**Strain along [100] under uniaxial stress as a means of adjusting the isotopically pure lattice thermal conductivity at 300 K of B3PN2 (I-4m2)**

The aim was to find the strain along [100] under uniaxial stress that brings the isotopically pure lattice thermal conductivity at 300 K of B3PN2 (I-4m2) to 147 W/(m K), within 5 W/(m K). The calculations used PBEsol in VASP. The accessible settings are restricted to 0, +1.5, +3 and +4.5 %.

The initial run at 0 % resulted in 216 W/(m K). Starting at the limit of the range, the first run gave too high a value. The remaining settings all lie on one side of it. Of these, +1.5 % comes next. Its run gives 188 W/(m K). The last two runs define a straight line that meets the target at roughly +3.7 %. The nearest setting we could use was +3 %, and it gave 158 W/(m K). The last run approached the target but did not reach it. The next run, further along at +4.5 %, yielded 131 W/(m K). No available setting meets the tolerance. The results for +3 % and +4.5 %, two adjacent settings, lie on either side of 147 W/(m K). The better of these is +3 %, giving 158 W/(m K). Interpolating linearly between them, the target would be reached at about +3.6 %.